The question is at which biaxial strain in the (001) plane the mean nearest-neighbour distance of GaMo4Se8 (F-43m) reaches 2.4419 Å, within 0.0007 Å, and PBEsol calculations in GPAW are used to find it. Only -1.6, -0.8, 0, +0.8 and +1.6 % are available as settings for the runs.

At +0.8 %, the first result is 2.4441 Å. At this point the result is too high. We know that stretching a crystal usually moves its atoms apart, so the search moves to −0.8 %, and that run gives 2.4371 Å. Drawing a straight line through the two most recent points puts the target near +0.30 %, so the next run is at 0 %, the closest setting available, and it yields 2.4419 Å. This is close enough to the target of 2.4419 Å, and the search ends after three runs.

To keep track of everything, I have put all the runs in one table, in the order they were done.

```json
[
  {"strain (%)": 0.8, "mean nearest-neighbour distance (Å)": 2.4441},
  {"strain (%)": -0.8, "mean nearest-neighbour distance (Å)": 2.4371},
  {"strain (%)": 0, "mean nearest-neighbour distance (Å)": 2.4419}
]
```